Which pressure gives Te2Se7 (P1) a volume per atom of 24.170 Å³ within 0.070 Å³? Runs with PET-OMAD-S in UPET 0.3.1 answer this. Runs are possible only at 0, 0.5, 1 and 2 GPa.

The first run, at 0 GPa, gives 25.539 Å³.

The value so far is too high. Since pressure lowers the volume per atom, the next setting is 1 GPa, which gives 24.751 Å³.

A straight line through the last two runs reaches the target at about 1.74 GPa. The nearest available setting, 2 GPa, gives 24.140 Å³.

The search is complete after three runs, as this result lies within tolerance.

Each run above, listed in sequence:

| pressure (GPa) | volume per atom (Å³) |
|---|---|
| 0 | 25.539 |
| 1 | 24.751 |
| 2 | 24.140 |